### Tuning the lattice parameter a of CaC2 (I4/mmm) through the pressure

Using CP2K with PBE, runs at several settings were made to find the pressure at which the lattice parameter a of CaC2 (I4/mmm) is 3.7752 Å, within 0.0100 Å. Only the settings 0, 5, 10 and 15 GPa were available for the runs.

The search begins at 0 GPa, where the result is 3.9028 Å.

It is known that pressure usually shortens the lattice parameters. As the current value was too high, this pointed towards 5 GPa, and that run returned 3.7774 Å. This value is sufficiently close to the target, and so no further runs were needed.